Selection of sheets that contain germanium by band gap

Starting from 12 sheets that contain germanium, candidates were calculated one by one with PBE+D3(BJ) in GPAW 26.7.0 to find one with a band gap of 0.99 eV, within 0.06 eV. Values of the mean nearest-neighbour distance were available from earlier calculations for all candidates. They are collected in the table below.

```
candidate	form	mean nearest-neighbour distance (Å)
GeSnSb4Te8	2 layers	2.97
SiGe2P3	2 layers	2.32
Ge2CO2	4 layers	1.85
CrMoGe2Te6	2 layers	2.60
CrGeTe3	2 layers	2.59
Si3Ge3As2P4	2 layers	2.33
GeSnSb4Se8	2 layers	2.77
SiGeP2	2 layers	2.31
Tl2GePbTe2	single layer	2.81
ZnGeBr6	3 layers	2.53
MgGeBr6	single layer	2.54
Ge2AsP	2 layers	2.41
```

The choice of the next candidate was guided by earlier results for sheets that contain germanium: in these, a larger mean nearest-neighbour distance was mostly found together with a smaller band gap. Ge2AsP was taken as the first candidate. Its band gap was 0.81 eV. The value fell short of the target, so the search moved to a smaller mean nearest-neighbour distance, taking Si3Ge3As2P4 (2.33 Å). It gave 1.04 eV. With this, the crystal matching 0.99 eV had been found, after two runs.